Tuning the density of AuPt (WC type) by strain along [0001] under uniaxial stress

This memo reports a search for the strain along [0001] under uniaxial stress at which AuPt (WC type) has a density of 19.85 g/cm³, to within 0.01 g/cm³. All runs use r2SCAN in VASP 6.6.1. Only the following settings can be checked: -1, -0.5, 0, +0.5 and +1 %.

A first calculation at 0 % returns 19.81 g/cm³. So far the value is too low, and stretching a crystal usually lowers its density. On that basis −1 % is next. Outcome: 19.89 g/cm³. On a linear estimate the target lies at about −0.50 %. Running at the nearest available setting, −0.5 %, yields 19.85 g/cm³. That is within tolerance of the target, so the search stops here.